BN (P6_3/mmc): which biaxial strain in the (0001) plane gave the volume per atom we were after

We used Quantum ESPRESSO with LDA to work out which biaxial strain in the (0001) plane gave BN (P6_3/mmc) a volume per atom of 8.59 Å³, allowing 0.03 Å³ either way. Only the settings -1, 0, +1 and +2 % are admissible for the calculations.

The first run, at +2 %, gave 9.13 Å³.

Since stretching a crystal usually gives it more volume, and our value was too high, we went to 0 % next. It came out at 8.75 Å³.

We drew a straight line through the last two points, which hit the target near -0.8 %. We ran at -1 %, the closest setting we had, and got 8.57 Å³.

So we had hit the target within the tolerance and stopped.